We want to find the pressure that brings the lattice parameter a of ScInSeO2 (P2/m) to 4.00 Å, with a tolerance of 0.02 Å, using PBEsol calculations in VASP. We are restricted to the settings 0, 5, 10, 15 and 20 GPa, and no other runs can be performed.

The first run, at 0 GPa, gives 4.25 Å. So far the value is too high. Since pressure usually shortens the lattice parameters, the next setting should lie on the side that corrects this, and we therefore try 10 GPa, which gives 4.07 Å. If the last two results are joined by a straight line, the target falls at about 13.9 GPa. We calculate at 15 GPa, the available setting nearest to it, and get 4.00 Å. Since this is close enough to the target of 4.00 Å, no further runs are needed.

The runs discussed so far are gathered here, listed in the order in which they were performed.

| pressure (GPa) | a (Å) |
|---|---|
| 0 | 4.25 |
| 10 | 4.07 |
| 15 | 4.00 |